I looked for a crystal among 14 crystals that contain aluminium whose effective electron mass is 0.284 mₑ, allowing 0.020 mₑ either way, using PBEsol in GPAW 26.7.0 on one candidate at a time. Earlier calculations give the following band gap for the candidates:

| candidate | band gap (eV) |
|---|---|
| ScAlBi2O6 (P4/mmm) | 0.868 |
| Al4GaInAs6 (C222) | 1.141 |
| AlAgCl4 (P-42c) | 3.387 |
| LuScAl2O6 (P-3m1) | 3.795 |
| Mg2AlIn3O8 (R-3m) | 2.126 |
| Li4Al2Ga2Te5Se3 (P1) | 1.871 |
| Al2CuAuSe4 (I-4) | 0.530 |
| AlGaHgTe4 (I-4) | 1.142 |
| AlBP2 (P-4m2) | 0.505 |
| AlAgTe2 (I-42d) | 1.085 |
| Al3Ga4InAs8 (R3m) | 0.529 |
| ScAl3O6 (R3) | 5.154 |
| Al4SbP3 (P-43m) | 0.477 |
| Mg2AlCuSe4 (I-42m) | 1.370 |

Earlier results for crystals that contain aluminium show that those with a larger band gap mostly have a larger effective electron mass. I use this to guide the choice. Starting with Al4SbP3, I obtain an effective electron mass of 0.230 mₑ. Too low, so I move to a larger band gap and pick Al3Ga4InAs8 (0.529 eV). The result is 0.045 mₑ. Al3Ga4InAs8 did not behave as the rule of thumb predicts and moved the value away from the target. I conclude that the band gap is not everything and continue. To bring the value up I go to a larger band gap: AlAgTe2 at 1.085 eV gives 0.102 mₑ. Going by a straight line through the last two results, the target lies near a band gap of 2.860 eV. The closest remaining candidate is AlAgCl4, at 3.387 eV, which gives 0.439 mₑ. The last two results define a straight line that reaches the target at a band gap of about 2.328 eV. Of the candidates not yet calculated, Mg2AlIn3O8 (2.126 eV) is closest, and its result is 0.272 mₑ. This crystal meets the target within the tolerance, and I stopped after five runs.